Aim of this experiment: find the biaxial strain in the (0001) plane that brings the minimum direct gap of CdSnO3 (R-3) to 2.81 eV (tolerance 0.01 eV). Method: HSE06@PBE, as implemented in GPAW. We took the crystal structures from an earlier relaxation with PBEsol. In this protocol, the allowed settings are fixed to -1.5, -1, -0.5 and 0 %. Intermediate settings cannot be run.

At 0 %, the first calculation gives 2.75 eV.

We started at the edge of the range of settings, and the value obtained there falls short of the target. This leaves only one side open. The second step therefore takes −1 %, and the calculation returns 2.81 eV. This lies within the tolerance around the target of 2.81 eV, so the search ends after two runs.